# Searching crystals of space group I-42m for a target effective electron mass

Search over 14 crystals of space group I-42m for an effective electron mass of 0.54 mₑ, within 0.02 mₑ. One PBEsol calculation per candidate, run in VASP.

The candidates and their minimum direct gaps, as found in earlier calculations, are as follows.

```
candidate	minimum direct gap (eV)
TiCdCu2S4	0.83
NaAlCd2Te4	1.15
Zn2GaAgSe4	0.69
LiAlCd2Se4	1.62
CsLuSn2O6	0.88
Mg3BeO4	3.90
Cu2HgI4	0.60
NaMg2AlSe4	2.42
Zn2AlAgSe4	1.05
KLi2AsO4	4.30
Mg2AlCuS4	2.07
Zn2InAgSe4	0.40
BaNa2SiS4	2.85
NaAg2PS4	1.96
```

The choice of candidates follows a trend seen earlier for crystals of space group I-42m. Those with a larger minimum direct gap mostly have a larger effective electron mass. LiAlCd2Se4 is calculated first and gives 0.15 mₑ. The result is too low. Moving to a larger minimum direct gap, Mg3BeO4 at 3.90 eV gives 0.36 mₑ. To bring the value up, KLi2AsO4 is chosen for its larger minimum direct gap (4.30 eV). Result: 0.54 mₑ. The result is close enough to 0.54 mₑ, and the search ends with this crystal.